Matching a wanted Fermi velocity within a set of elemental crystals

The search covered 13 elemental crystals, and the aim was a Fermi velocity of 2.573 ×10⁵ m/s, within 0.500 ×10⁵ m/s. The Fermi velocity was obtained for each candidate in turn with WC in Quantum ESPRESSO 7.5. Previous calculations supplied the volume per atom of all candidates, which are set out in the following table.

```
candidate	volume per atom (Å³)
Si (I4_1/amd)	15.229
Cd (hcp)	21.112
Ti (fcc)	16.726
Sn (hcp)	26.235
Sn (fcc)	26.566
In (bcc)	25.925
Ru (fcc)	13.465
Sn (I4/mmm)	26.392
Pt (fcc)	15.120
K (bcc)	69.413
Ni (bcc)	10.490
Co (bcc)	10.645
Pd (R-3m)	14.738
```

The selection was guided by earlier results for elemental crystals, in which the Fermi velocity was mostly higher where the volume per atom was larger. The first candidate was Si, whose Fermi velocity came out at 12.598 ×10⁵ m/s. Too high a value led to Ni, whose volume per atom of 10.490 Å³ was smaller. The calculation gave 2.601 ×10⁵ m/s. It was thus the crystal that had been looked for, with a result matching the target of 2.573 ×10⁵ m/s.